Among 14 crystals that contain magnesium, one with a band gap of 1.478 eV, within 0.100 eV, is sought. Calculations use PBE in SIESTA 5.4.2, for one candidate at a time. The following table lists the mean nearest-neighbour distance of the candidates. All values come from earlier calculations.

```
candidate,structure,mean nearest-neighbour distance (Å)
Mg2ZnPd,P4/mmm,2.782
Mg2ZnGe,Cmcm,2.658
MgC2,I4/mmm,1.593
MgFeF4,Cmmm,2.037
Mg6SbAsP2,C2/m,2.641
CaMgGe,half-Heusler,2.949
MgZnO2,P-6m2,2.036
Sr2MgReS6,Fm-3m,2.573
Mg3CdSe2S2,Cmm2,2.534
MgSiN2,R-3m,2.008
Mg2CdO3,I4/mmm,2.144
Mg3HgSeS3,Pm,2.507
K2MgHfO4,C2/m,2.273
CaMgSi,Pnma,2.870
```

The choice follows a trend seen in earlier results for crystals that contain magnesium. Those with a larger mean nearest-neighbour distance mostly have a smaller band gap.

First comes K2MgHfO4. Its result is 3.744 eV. This lies above the target. We therefore try CaMgGe, whose mean nearest-neighbour distance is larger, at 2.949 Å. Its result is 0.948 eV. From the last two results, a linear estimate gives a mean nearest-neighbour distance of about 2.821 Å. Among the remaining crystals, Mg2ZnPd is nearest, at 2.782 Å. The calculation gives 0.000 eV. The calculation for Mg2ZnPd moved away from the target. So the rule based on the mean nearest-neighbour distance does not always hold. The search proceeds. Since the result is too low, Mg3HgSeS3 comes next. Its mean nearest-neighbour distance of 2.507 Å is smaller. The calculation gives 1.493 eV. This is the crystal that was looked for. The search took four runs.